For Zn4TeSe3 (Cm), the share of Zn replaced by Mg is sought at which the lattice parameter b equals 7.41 Å within a tolerance of 0.02 Å. The calculations use PET-OMat-S+D3(BJ) in UPET. At settings other than 0, 37.5, 62.5, 75 and 100 %, no runs could be done.

The search begins at 75 %, where the result is 7.32 Å.

Being too low, the result calls for a change of setting whose direction is not yet known. The run at 100 % gives 7.41 Å. At 100 % the value is 7.41 Å, which satisfies the target. In all, two runs were required.